This workflow looks for the biaxial strain in the (100) plane that brings the density of TiSi2O6 (C2) to 2.49 g/cm³, with a tolerance of 0.01 g/cm³. The calculations use PET-OMAD-S in UPET. Only the settings -1, 0, +1 and +2 % can be computed.

The starting point is -1 %, and the result there is 2.53 g/cm³.

A result that is too high can be corrected with a known relation, namely that stretching a crystal usually lowers its density. Following it, the search continues at 0 %, which gives 2.49 g/cm³.

This result is within the tolerance, so the search ends here.